Sought is the biaxial strain in the (001) plane that brings the mean nearest-neighbour distance of Ba2ZrRuO6 (Fm-3m) to 2.1890 Å, to within 0.0030 Å, as calculated with PBE in VASP 6.6.1. At settings other than -3, -2, -1 and 0 %, no runs are possible.

A first calculation at -2 % yields 2.1795 Å.
Here the value is too low. It is known that stretching a crystal usually moves its atoms apart, so 0 % is chosen next. The run gives 2.2112 Å.
Next comes -1 %, the available setting nearest to -1.4 %, where a straight line through the last two runs reaches the target. It gives 2.1953 Å.
Final answer: none of the settings works. The results for -2 % and -1 %, two neighbouring settings, bracket the target of 2.1890 Å, but both lie outside the tolerance. The best is -1 %, with 2.1953 Å. Linear interpolation reaches the target at roughly -1.4 %.

For reference, here are all the runs in the sequence in which they were made.

| strain (%) | mean nearest-neighbour distance (Å) |
|---|---|
| -2 | 2.1795 |
| 0 | 2.2112 |
| -1 | 2.1953 |